**The strain along [010] under uniaxial stress at which Pt2SiGe (Pmn2_1) reaches a given density**

The runs below search for the strain along [010] under uniaxial stress that gives Pt2SiGe (Pmn2_1) a density of 12.791 g/cm³, allowing 0.004 g/cm³ either way. They were done with vdW-DF-C09 in SIESTA 5.4.2. The data set contains runs for 0, +0.8, +1.6 and +2.4 %, and for no other settings.

Starting at 0 %, the calculation gives 12.855 g/cm³.

We know that stretching a crystal usually lowers its density. With the value so far too high, the next run is placed at +0.8 %. It gives 12.820 g/cm³.

A linear estimate from the last two runs gives about +1.46 %. The next run is therefore at +1.6 %, the nearest available setting, and the result is 12.791 g/cm³.

The result is within the tolerance, so the search stops here.